At which biaxial strain in the (001) plane does the density of NbC (rock salt) reach 7.606 g/cm³, within 0.020 g/cm³? Calculations with PBEsol in Quantum ESPRESSO 7.5 are used to answer this question. Within this study, a crystal can be computed at 0, +0.8, +1.6 and +2.4 % only.

An initial run is made at 0 %, and it gives 7.923 g/cm³. It is well established that stretching a crystal usually lowers its density. As the current result was too high, the setting +1.6 % was the sensible next choice, and it returned 7.715 g/cm³. A straight line through the last two runs reaches the target at about +2.44 %. The nearest available setting is +2.4 %, which gives 7.613 g/cm³. The result falls within the tolerance, which concludes the search.